We now ask at which biaxial strain in the (001) plane the density of LiZnAs (half-Heusler) reaches 4.90 g/cm³, to within 0.02 g/cm³, and we answer this with calculations using PET-OMat-S+D3(BJ) in UPET 0.3.1. Here the choice is limited: a run can be performed at -3, -2, -1 and 0 %, and at no other setting.

We begin at −2 %, where the calculation yields 5.02 g/cm³. To correct a value that is too high, we use the fact that stretching a crystal usually lowers its density. It points to −1 % as the next setting, for which we find 4.95 g/cm³. A linear estimate from the last two runs places the target near −0.3 %. The nearest setting we can use is 0 %, and there the calculation gives 4.87 g/cm³. The search ends without a setting that hits the target. The results for the neighbouring settings −1 % and 0 % bracket 4.90 g/cm³, but neither lies within the tolerance. Interpolating linearly between them, the target would be reached at about −0.4 %, while the closest actual result is that of 0 %, 4.87 g/cm³.